# Screening crystals of three elements for a target elastic constant C33

Using VASP with PBEsol, candidates from 8 crystals of three elements are calculated one by one until one has an elastic constant C33 of 419.58 GPa within 10.00 GPa.

Earlier calculations give the volume per atom of each candidate:

```json
[
  {"candidate": "LaZnSi", "structure": "P6_3/mmc", "volume per atom (Å³)": 21.7},
  {"candidate": "Y3ScB8", "structure": "P6/mmm", "volume per atom (Å³)": 11.4},
  {"candidate": "Ge5SnN8", "structure": "I-4", "volume per atom (Å³)": 11.9},
  {"candidate": "AlAgO2", "structure": "P6_3/mmc", "volume per atom (Å³)": 11.0},
  {"candidate": "ZnIn2S4", "structure": "P-42m", "volume per atom (Å³)": 23.4},
  {"candidate": "SrAs2C", "structure": "R-3m", "volume per atom (Å³)": 33.1},
  {"candidate": "Al4PN3", "structure": "P3m1", "volume per atom (Å³)": 12.5},
  {"candidate": "TiCuAg", "structure": "P3m1", "volume per atom (Å³)": 14.9}
]
```

Guiding the choice is a trend from earlier results for crystals of three elements: those with a larger volume per atom mostly have a lower elastic constant C33.

For AlAgO2, the first candidate, the elastic constant C33 is 498.97 GPa.

Above target, so the search moves to a larger volume per atom: TiCuAg at 14.9 Å³ gives 213.62 GPa.

Drawing a straight line through the last two points suggests a volume per atom of roughly 12.1 Å³, so Ge5SnN8 (11.9 Å³) is next. It gives 214.30 GPa.

With the value too low, Y3ScB8 is tried next for its smaller volume per atom of 11.4 Å³. Result: 349.86 GPa.

Outcome: no crystal found. The results and the guiding rule point to a volume per atom between 11.0 Å³ and 11.4 Å³ for the wanted crystal, with 419.58 GPa as the aim, yet no untried candidate lies in that interval. Runs made: four runs. Closest result: 349.86 GPa, for Y3ScB8.